Finding the wanted minimum direct gap among crystals of space group P-3m1

Goal: among 15 crystals of space group P-3m1, one with a minimum direct gap of 1.55 eV, within 0.05 eV. The minimum direct gap is calculated per candidate with HSE06 in VASP. Structure relaxation was done separately, with rev-vdW-DF2, before these runs. Below, the candidates are listed with their known mean atomic mass.

```
candidate  mean atomic mass (u)
Pb2Bi2Se5                   136
In2Ge2O5                     51
ZnCdSe2                      84
Lu2Ge2O5                     64
In2Pb2Se5                   115
CdH2O2                       29
HfSn2Se6                     99
Ge2Sb2S5                     61
Sc2Ge2S5                     44
ZnHgSe2                     106
Sc2Pb2Se5                   100
Ge2As2Te5                   104
Sc4GeTe7                     95
Y2Ge2Te5                    107
Ba2Bi2Se5                   121
```

For crystals of space group P-3m1, earlier results link a higher mean atomic mass to a smaller minimum direct gap in most cases. The choice of candidates follows this rule. We start with Lu2Ge2O5 and obtain a minimum direct gap of 1.64 eV. The value is too high. ZnCdSe2, with a higher mean atomic mass of 84 u, comes next and gives 1.90 eV. The result for ZnCdSe2 moved away from the target, against the rule of thumb. The mean atomic mass is therefore not all that counts, and the search goes on. Since the value is above the target, the next choice is HfSn2Se6, whose mean atomic mass is higher at 99 u. The result is 1.53 eV. With this result the target of 1.55 eV is met, and the search among the crystals is complete.